### Biaxial strain in the (010) plane needed for a given volume per atom in GaFe2N (P2_1)

At what biaxial strain in the (010) plane is the volume per atom of GaFe2N (P2_1) equal to 10.674 Å³, within 0.020 Å³? PBEsol calculations in VASP 6.6.1 give the answer. Runs are possible only at the following settings: 0, +1, +2 and +3 %.

At +2 % the result is 10.605 Å³.

The current value is too low. It is known that stretching a crystal usually gives it more volume. This points to +3 %, and the run there gives 10.680 Å³. At +3 % the result is 10.680 Å³, which meets the target of 10.674 Å³ after two runs.